Searching among crystals of space group P-6m2 for a chosen volume per atom

Which of 16 crystals of space group P-6m2 has a volume per atom of 8.00 Å³, within 0.90 Å³? Calculations with PBE in VASP are run for one candidate at a time.

The candidates and their known mean atomic masses are listed below.

```
candidate   mean atomic mass (u)
TiW3                      149.85
RbGeBr2                    79.48
CoRu5                      94.05
Ta2Bi2O                   159.17
Si4PI                      45.04
MgZn2TeSe2                 73.43
Ti5MoSi                    51.91
Ba                        137.33
InSe                       96.90
Fe4Si                      50.29
AlIn2N3                    49.77
In2S                       87.23
LiB2                        9.52
Tl5Ir                     202.35
Ti2SeS                     51.69
Mg2Ge2N                    41.58
```

For crystals of space group P-6m2, those with a higher mean atomic mass have mostly shown a larger volume per atom in earlier results. The choice of the next candidate follows this pattern. The search starts with Si4PI, which gives 19.24 Å³. Too high a value calls for a lower mean atomic mass. The candidate LiB2, with 9.52 u, is calculated next and gives 7.82 Å³. With this result the sought crystal is found. The search is complete.